## Solving for strain along [010] under uniaxial stress at a prescribed transverse strain of CdAg2SiSe2S2 (C2)

Task: find the strain along [010] under uniaxial stress at which CdAg2SiSe2S2 (C2) has a transverse strain of -0.444 % (tolerance 0.070 %). Method: HSE06, in VASP. The admissible settings are -1.6, -0.8, +0.8 and +1.6 %, and no others.

First result, at +1.6 %, is -0.643 %. It is known that a crystal that is stretched in one direction usually shrinks across it. With the value too low, the search moves to -0.8 %, which gives 0.329 %. By a straight line through the last two points, the target lies at about +1.11 %. Next run at +0.8 %, the nearest possible setting, gives -0.311 %. No setting meets the target. The neighbouring settings +0.8 % and +1.6 % give results on either side of -0.444 %, but neither lies within the tolerance. The closer is +0.8 %, with -0.311 %. Linear interpolation between the two results reaches the target at about +1.12 %.